Search among crystals that contain cadmium for a target effective electron mass

The effective electron mass was to come to 0.32 mₑ, within 0.01 mₑ, for one of 9 crystals that contain cadmium. The candidates were calculated singly with PBEsol in VASP.

The table below lists the minimum direct gap of each candidate, taken from earlier calculations.

| candidate | minimum direct gap (eV) |
|---|---|
| MgCdTe2 (P-4m2) | 1.423 |
| SrCdBiF (P4/nmm) | 0.412 |
| CdSnH2O4 (Pm) | 1.055 |
| TiCdN2 (I-42d) | 2.551 |
| Cd3SeS2 (R3) | 0.828 |
| MgZnCd2S4 (R3m) | 1.510 |
| ZnAl3GaCdO8 (R3m) | 2.816 |
| CdCu2SiSe4 (I-42m) | 0.347 |
| Mg2BeCd4Se7 (R3m) | 0.962 |

Among crystals that contain cadmium, earlier results had shown that the effective electron mass was mostly larger where the minimum direct gap was larger. The candidates were picked with this in mind.

The calculation for Cd3SeS2, taken first, gave 0.09 mₑ. The value was below the target. A larger minimum direct gap was needed, and MgCdTe2, at 1.423 eV, gave 0.12 mₑ. Since the value fell short of the target, TiCdN2, with its larger minimum direct gap of 2.551 eV, was taken next, giving 0.67 mₑ. Too high, so the search moved to a smaller minimum direct gap, choosing MgZnCd2S4 at 1.510 eV. It gave 0.16 mₑ. Search stopped after four runs. The results and the guiding rule placed the minimum direct gap of the wanted crystal between 1.510 eV and 2.551 eV. No candidate left untried had a minimum direct gap in that interval. Closest result: MgZnCd2S4, with 0.16 mₑ.